The aim is to find the share of Pt replaced by Au at which the density of states near the Fermi level of VPt3 (I4/mmm) reaches 0.81 states/eV per atom, within 0.01 states/eV per atom. Calculations with r2SCAN in the unnamed plane-wave code are used. Only the settings 0, 3.7, 6.67 and 16.67 % are accessible to the calculations.

At 0 %, the first run yields 0.85 states/eV per atom. With the value of the first run too high at the extreme setting, the search can proceed in one direction only. It continues with 6.67 %, giving 0.79 states/eV per atom. A straight line through the two latest results meets the target near 4.4 %, so 3.7 % is run next. It gives 0.81 states/eV per atom. This lies within the tolerance, and the search is complete.